This search covers 13 crystals of space group R-3m that contain copper. The aim is a density of states near the Fermi level of 0.85 states/eV per atom, with a tolerance of 0.03 states/eV per atom, and the density of states near the Fermi level is computed with LDA (VWN) in FLEUR for one candidate at a time. The crystal structures were relaxed beforehand with PBEsol, a different method from the one used for these values. For each candidate we already know the mean atomic mass, as shown below.

| candidate | mean atomic mass (u) |
|---|---|
| Ni4CuAgSn2 | 80.45 |
| CuSbTe2 | 110.13 |
| NbCu | 78.23 |
| Cu6Au | 82.61 |
| MgCuO2 | 29.96 |
| Ni4CuPdSn2 | 80.27 |
| CuPTe2 | 87.43 |
| NiCu | 61.12 |
| Ni4CuAuSn2 | 91.59 |
| CuAuTe2 | 128.93 |
| InCuTe2 | 108.39 |
| TlCuF4 | 57.32 |
| TiCu | 55.71 |

Among crystals of space group R-3m that contain copper, a higher mean atomic mass has mostly gone together with a lower density of states near the Fermi level in earlier results. That trend helps decide which candidate to try next.

The first candidate is CuSbTe2, and its density of states near the Fermi level comes out as 0.34 states/eV per atom.

Too low. We therefore moved to a lower mean atomic mass and took NiCu, with 61.12 u. It yields 0.84 states/eV per atom.

This crystal meets the target within the tolerance, so no further candidates were needed after two runs.